The question addressed by these PBE+D3 calculations in VASP is at which thickness of a hydrogen-capped film with (110) faces the electron affinity of SnC (zinc blende) equals 2.35 eV, within a tolerance of 0.02 eV. All crystals were first relaxed with PBEsol, and the calculations were then performed on the relaxed structures. Only the settings 3.6, 5.3, 7.1 and 8.9 Å were available for the runs.

At 8.9 Å, the first calculation gives a value of 2.69 eV. The opening run sat at one end of the available settings, and the value it produced was too high. The remaining candidates all lie on one side, so 7.1 Å comes next. Its result is 2.39 eV. The direction was correct, but the step fell short. Continuing to 5.3 Å gives 2.34 eV. The value is close enough to the target, and the search ends after three runs.